Tuning the transverse strain of SnO (P4/nmm) through the strain along [110] under uniaxial stress

The transverse strain of SnO (P4/nmm) depends on the strain along [110] under uniaxial stress. We look for the strain along [110] under uniaxial stress that gives −0.224 %, within 0.040 %. For this we run r2SCAN+D3(BJ) calculations in VASP 6.6.1. Settings in between cannot be run. The allowed settings are -2.4, -1.2, +1.2 and +2.4 %.

We begin with −1.2 %. This gives 0.213 %.

Our value is too high. It is known that a crystal that is stretched in one direction usually shrinks across it. This points to +1.2 % as the next setting. With +1.2 %, the value is −0.210 %.

The result agrees with −0.224 % within the tolerance. The search ends after two runs.